Which strain along [100] under uniaxial stress gives Hf5TiN6 (P4/mmm) a uniaxial stress of −3.6 GPa, within 0.8 GPa? Calculations with AM05 in SIESTA 5.4.2 will tell us. Before guessing, remember that the setting can only be -2, -1, +1 and +2 %, because those are the runs we are able to do.

At +1 %, the first calculation comes out at 3.7 GPa. We are too high at this point. The physics helps here: more stretching needs more tensile stress. So we move to −2 %, and that gives −8.1 GPa. From a linear estimate based on the last two runs, the target should be near −0.9 %, so the next run is at −1 %, the nearest available, giving −3.9 GPa. Close enough to −3.6 GPa, and the search ends after three runs.